Search among 9 films that contain magnesium for an electron affinity of 3.14 eV, within 0.04 eV. Each candidate is calculated separately with PBE+D3(BJ), using SIESTA. The structures used here are those relaxed with PBEsol.

Previous calculations provide the band gap of all candidates. They are collected in the following table.

\begin{tabular}{lrrr}
\hline
candidate & crystal structure & film & band gap (eV) \\
\hline
MgZn3S4(100) & Pmn2\_1 & 9.6 Å & 3.144 \\
Mg3TeSeS(100) & Imm2 & 8.5 Å & 2.342 \\
MgCdSe2(110) & I-42d & 6.4 Å & 2.294 \\
MgSn2O5(001) & Cmcm & 10.2 Å & 0.947 \\
Mg3ZnSe4(11-20) & R-3m & 9.6 Å & 0.762 \\
MgZnSeS(11-20) & R3m & 6.0 Å & 2.780 \\
MgZn2CdO4(010) & Cm & 8.3 Å & 1.450 \\
MgZnO2(11-20) & R3m & 8.1 Å & 2.079 \\
MgCd4Se5(100) & I-4m2 & 6.4 Å & 1.818 \\
\hline
\end{tabular}

Among films that contain magnesium, a larger band gap has mostly gone with a smaller electron affinity in earlier results. The search uses this as a guide.

For Mg3ZnSe4(11-20), the first candidate, the calculated electron affinity is 3.91 eV. Since the value exceeds the target, we move to a larger band gap and take MgZn2CdO4(010), whose band gap is 1.450 eV. The result is 4.22 eV. For MgZn2CdO4(010), the value moved away from the target. This shows that the band gap is not the only factor. We continue. To lower the result, Mg3TeSeS(100) is taken next, with a larger band gap of 2.342 eV. It gives 3.19 eV. The value is above the target. The next candidate, MgZnSeS(11-20), has a larger band gap of 2.780 eV and yields 3.11 eV. MgZnSeS(11-20) meets the target with 3.11 eV, after four runs.